A search of gold-doped crystals for a chosen substitution energy

Calculations with PBE in VASP 6.6.1 are used, one candidate at a time, to find which of 10 gold-doped crystals reaches a substitution energy of 3.560 eV, allowing 0.200 eV.

The table below lists the distance to the site's neighbours for each candidate, taken from earlier calculations.

| candidate | crystal structure | defect | mean distance to neighbours (Å) |
|---|---|---|---|
| ZnF2 | rutile | Au-doped, cell of 24 atoms | 2.284 |
| PtSb | NiAs type | Au-doped, cell of 32 atoms | 2.856 |
| MgSn2O3 | P2_1/m | Au-doped, cell of 24 atoms | 2.164 |
| LiMgHgPd | F-43m | Au-doped, cell of 32 atoms | 2.790 |
| PdPt3Si2 | C222 | Au-doped, cell of 24 atoms | 2.756 |
| Mg2Cd4SeS5 | P3m1 | Au-doped, cell of 36 atoms | 2.574 |
| AlNi | R-3m | Au-doped, +1.6% biaxial strain in the (0001) plane, cell of 32 atoms | 2.716 |
| Ru | fcc | Au-doped, cell of 27 atoms | 2.761 |
| AlCu6Ir | P4/mmm | Au-doped, cell of 32 atoms | 2.661 |
| Co3NiSi4 | R3 | Au-doped, cell of 32 atoms | 2.647 |

For gold-doped crystals, earlier calculations indicate that where the distance to the site's neighbours is larger, the substitution energy is mostly lower. This trend steers the search.

The crystal Au-doped PdPt3Si2 comes first, and its substitution energy turns out to be 1.262 eV.

That is too low, so a crystal with a smaller distance to the site's neighbours is chosen next: Au-doped Mg2Cd4SeS5, whose distance to the site's neighbours is 2.574 Å. It gives 3.604 eV.

This result lies within the tolerance, and the crystal is the one sought.